# Search over biaxial strain in the (100) plane for a target volume per atom of Nb3Cr2N5 (C2/m)

The aim was to find the biaxial strain in the (100) plane at which the volume per atom of Nb3Cr2N5 (C2/m) reached 10.56 Å³, within 0.02 Å³. This was determined by calculations with PBE in the unnamed plane-wave code. Only the settings 0, +1.2, +2.4 and +3.6 % were accessible to the calculations.

The first run, at 0 %, gave 10.10 Å³.

The current value was too low, and because stretching a crystal usually gives it more volume, the search turned to the side this implied. At +2.4 % the result was 10.39 Å³.

Drawing a straight line through the two most recent results gave an estimate of about +3.8 %. At +3.6 %, the nearest setting available, the value was 10.55 Å³.

This met the target of 10.56 Å³ within the tolerance, and no further runs were made.